We want the density of states near the Fermi level of WMo3N4 (P-6m2) to equal 0.391 states/eV per atom, within 0.010 states/eV per atom. The setting we vary is the share of Mo replaced by Ta. Each run is a PBEsol calculation in the unnamed code. Only the following settings can be chosen for a run: 0, 33.3, 66.7 and 100 %.

Let us start with 100 %. The result is 0.298 states/eV per atom. A result that is too low at the outermost setting leaves only one direction open. The subsequent run therefore used 33.3 %, for which the value was 0.429 states/eV per atom. Let us use a straight line through the last two results. It suggests about 53 %. The closest setting we can run is 66.7 %. The result there is 0.391 states/eV per atom. This result is within the tolerance. No more runs are needed.

The table below lists every run described above, in the order in which it was made.

```
share replaced (%)  DOS within 0.4 eV of the Fermi level (states/eV per atom)
100                                                                     0.298
33.3                                                                    0.429
66.7                                                                    0.391
```